For Hf4CN3 (R-3m), the share of Hf replaced by Zr is sought at which the volume per atom equals 11.75 Å³ within 0.03 Å³. The search uses PBEsol as implemented in VASP. It should be borne in mind that the workflow permits runs at 0, 37.5, 62.5, 87.5 and 100 % alone.

Run one is made at 62.5 % and gives 11.87 Å³.

The value is too high. With only one point there is no indication of direction, so a second run follows at 37.5 %, giving 11.75 Å³.

The result is within tolerance, which concludes the search.